We search 11 films that contain gold for an electron affinity of 2.78 eV, within 0.10 eV, calculating one candidate at a time with PBE in the unnamed plane-wave code. The candidates and their mean nearest-neighbour distances, as found in earlier calculations, are these:

| candidate | crystal structure | film | mean nearest-neighbour distance (Å) |
|---|---|---|---|
| BaAu2PbO4(010) | C2/m | 7.6 Å | 2.09 |
| K2Au2GeSe4(010) | Fddd | 10.5 Å | 2.62 |
| CsAuBr3(100) | I4/mmm | 11.9 Å | 2.75 |
| CsAu(110) | CsCl type | 6.2 Å | 3.65 |
| AuPS4(100) | I-4 | 6.6 Å | 2.12 |
| K6Au6Ge3Se8S4(010) | – | 10 Å, S at the surface | 2.57 |
| CoAuSe2C2(010) | Pc | 5.6 Å | 1.94 |
| AuGe2SbTe5(11-20) | P3m1 | 8.6 Å | 2.73 |
| Au4N3F3(100) | C2 | 13.4 Å | 2.00 |
| K6Au6Ge3Te4Se8(010) | – | 10 Å, Te at the surface | 2.66 |
| RbAu(110) | CsCl type | 14.8 Å | 3.59 |

Among films that contain gold, a larger mean nearest-neighbour distance has mostly gone with a smaller electron affinity in earlier results, and the search uses this.

Starting with K6Au6Ge3Se8S4(010), we obtain an electron affinity of 3.59 eV. The result is above the target. We turn to CsAuBr3(100), whose mean nearest-neighbour distance is larger at 2.75 Å, and obtain 5.24 eV. The result for CsAuBr3(100) moved away from the target, against the rule of thumb. So the mean nearest-neighbour distance is not all that counts, and the search continues. To lower the result, we choose CsAu(110), whose mean nearest-neighbour distance of 3.65 Å is larger. The calculation gives 2.01 eV. The last two results, joined by a straight line, reach the target at a mean nearest-neighbour distance of about 3.44 Å. Next comes RbAu(110), the closest left at 3.59 Å, which gives 2.84 eV. This result lies within the tolerance, which identifies the crystal being searched for.